For Hf3AlN (Cmcm), the share of Hf replaced by Zr is changed until the density is 6.76 g/cm³, within 0.30 g/cm³. All runs are done with HSE06 in the unnamed plane-wave code. Only the values 0, 33.3, 66.7, 83.3 and 100 % can be sampled in the calculations.

At 0 %, the first run gives 11.47 g/cm³. Run one used the outermost setting, and the value came out too high. The remaining settings are all on one side. The search moved to 33.3 %. This run gave 9.61 g/cm³.

The last two runs, joined by a straight line, point to about 84 %. At 83.3 %, the nearest available setting, the result is 6.91 g/cm³. This meets the target of 6.76 g/cm³ within the tolerance. The search ends.